# Searching crystals of the CsCl type for a given maximum zone-centre phonon frequency without LO shift

Here the aim is to find, among 13 crystals of the CsCl type, one with a maximum zone-centre phonon frequency without LO shift of 93.1 cm⁻¹, within 8.0 cm⁻¹. The calculations use PET-OMAD-S in UPET and cover one candidate at a time. Earlier calculations give the volume per atom for every candidate. They are listed below.

| candidate | volume per atom (Å³) |
|---|---|
| SrCd | 31.21 |
| AlRu | 13.15 |
| ScCu | 16.53 |
| BaCd | 35.79 |
| ScAu | 18.86 |
| WMo | 15.50 |
| AlRh | 13.10 |
| TaCu | 14.61 |
| ScAg | 19.31 |
| YZn | 21.83 |
| TiRe | 14.65 |
| CdAg | 18.10 |
| CsBr | 38.06 |

The choice is guided by earlier results. For crystals of the CsCl type, those with a larger volume per atom mostly show a lower maximum zone-centre phonon frequency without LO shift.

The first calculation is for AlRh. Its maximum zone-centre phonon frequency without LO shift is 281.1 cm⁻¹.

The value is too high. So the search moves to a larger volume per atom. The next candidate is BaCd (35.79 Å³), which gives 89.0 cm⁻¹.

That matches the target. No further crystal needs to be checked.